This page records a search for the pressure at which the Drude plasma energy of NiAs (NiAs type) comes to 6.8 eV, with a tolerance of 0.1 eV. All runs use PBEsol in VASP. Only the settings 0, 5, 10 and 15 GPa are available for runs.

A first calculation at 0 GPa yields 6.5 eV. The first run used the setting at one end of the range, and its value came out too low. That leaves only the settings on one side, so 5 GPa is tried next. It gives 6.6 eV. On a straight line through the two most recent points, the target would be met at about 15.0 GPa. The closest available setting, 15 GPa, gives 7.0 eV. The linear estimate based on the last two results is about 10.0 GPa, so the next run is at 10 GPa, the nearest available setting. It gives 6.8 eV. That is close enough to the target of 6.8 eV, and the search stops after four runs.